The task is to find the strain along [100] under uniaxial stress that puts the mean nearest-neighbour distance of TiSe (Pnma) at 2.5212 Å, with a tolerance of 0.0006 Å. We calculate with PBEsol, using VASP 6.6.1. The available settings are 0, +0.8, +1.6 and +2.4 %. There are no runs at any other setting.

We start at 0 %. That gives 2.5130 Å. The value so far is too low. Since stretching a crystal usually moves its atoms apart, the next setting to try is +1.6 %, on the side that this points to. It gives 2.5210 Å. That is close enough to 2.5212 Å, within the tolerance, so the search ends after two runs.